Calculations with LDA in CP2K serve to establish the biaxial strain in the (110) plane at which ZrGeO4 (I-4m2) attains a band gap of 3.333 eV, within 0.020 eV. The available runs are restricted to the settings -1.5, 0, +1.5 and +3 %.

The initial run is made at 0 % and gives 3.283 eV. The result lies below the target. To establish the direction, a second calculation is carried out at +3 %, which yields 2.927 eV. The last step moved away from the target, so the next run is at -1.5 %, on the other side. It gives 3.328 eV. With this result the target of 3.333 eV is met within the tolerance, and the search ends.